The density is to be calculated with PBE+D3(BJ) in VASP 6.6.1, one crystal at a time, until one of 10 crystals that contain antimony is found with a value of 5.712 g/cm³, within 0.100 g/cm³. The following table lists the candidates with their mean atomic mass, which is known beforehand.

| candidate | mean atomic mass (u) |
|---|---|
| Sb2S3 (C2/m) | 68 |
| Bi2SbTe3 (P3m1) | 154 |
| Sb2TeS2 (R3m) | 87 |
| In3SbP2 (I-4m2) | 88 |
| Sb2O3 (P2_1/c) | 58 |
| ScSbTe2Se (P2_1/m) | 100 |
| SbAsTe2Se (R3m) | 106 |
| ScBi2SbTe6 (R3m) | 135 |
| NbBi2SbCl2 (P3m1) | 117 |
| VSbSe4 (P-6m2) | 81 |

For crystals that contain antimony, earlier results suggest that the mean atomic mass and the density mostly rise together. Candidates with a higher mean atomic mass are therefore expected to have a higher density. The first run is for Sb2TeS2 and gives 5.583 g/cm³. Since the value is too low, the next crystal should have a higher mean atomic mass. The choice is In3SbP2, at 88 u, and it yields 5.117 g/cm³. The result for In3SbP2 moved away from the target, against the rule of thumb, so the mean atomic mass is not all that counts. The search continues. Because the last result falls short of the target, SbAsTe2Se is taken next for its higher mean atomic mass of 106 u. Its result is 6.411 g/cm³. A straight line through the last two results puts the target at a mean atomic mass of about 96 u. Of the remaining candidates, ScSbTe2Se comes nearest (100 u), and it gives 5.784 g/cm³. The deviation is within the tolerance. The crystal sought has therefore been found after four runs.